The task is to find, among 15 crystals that contain gallium, one with a band gap of 1.53 eV, within 0.09 eV. Candidates are calculated one by one with G0W0@PBEsol in VASP. Structure relaxation was done separately, with PBE.

For guidance, here is the known mean atomic mass of each candidate:

| candidate | structure | mean atomic mass (u) |
|---|---|---|
| ScAlGaBP4 | Pm | 35 |
| YAlGa4N6 | Cm | 40 |
| AlGa2As2P | Imm2 | 58 |
| Sc3GaIn2N6 | R3 | 43 |
| ScAlGa2O6 | R3 | 31 |
| Ga2InP3 | Imm2 | 58 |
| Al2GaInN4 | P3m1 | 37 |
| YGa4InN6 | Cm | 47 |
| GaAlAs2 | P-4m2 | 62 |
| GaIn2AsP2 | Imm2 | 73 |
| Ga3BP4 | P-43m | 43 |
| AlGaInAsP2 | Pmm2 | 58 |
| AlGa2Sb3 | Imm2 | 89 |
| YAlGa2N4 | P2/m | 39 |
| AlGaAsP | R3m | 51 |

We rely on a trend seen in crystals that contain gallium. There, the band gap is mostly smaller when the mean atomic mass is higher. The trend applies only to crystals that contain gallium.

First comes Sc3GaIn2N6. The calculated band gap is 2.22 eV.

The result is above the target, so we pick a crystal with a higher mean atomic mass. This is AlGaAsP, with 51 u. It yields 1.88 eV.

Too high. Next comes AlGa2As2P, whose mean atomic mass is higher at 58 u. Its result is 1.89 eV.

AlGa2As2P does not follow the rule of thumb. Its result lies further from the target. The mean atomic mass is clearly not the only factor, and the search goes on. Since the result is too high, the next choice is GaAlAs2, with a higher mean atomic mass of 62 u. The calculation gives 1.53 eV.

The result matches the target within the tolerance. The search ends with this crystal after four runs.